# Cd4CuAs3 (P-6m2): adjusting pressure to reach a prescribed volume per atom

This search seeks the pressure for which Cd4CuAs3 (P-6m2) has a volume per atom of 20.62 Å³, with a tolerance of 0.04 Å³. Each run is a PBEsol calculation performed in GPAW. Within this study, a crystal can be evaluated at 0, 0.5, 1, 1.5 and 2 GPa only.

The initial setting is 0 GPa. This gives 21.19 Å³. So far the value is too high. It is known that pressure lowers the volume per atom. The search therefore moves to 1 GPa, and the result is 20.79 Å³. A linear estimate from the last two runs places the target near 1.42 GPa. The closest setting available is 1.5 GPa, which yields 20.60 Å³. The result lies within the tolerance, so the search is concluded.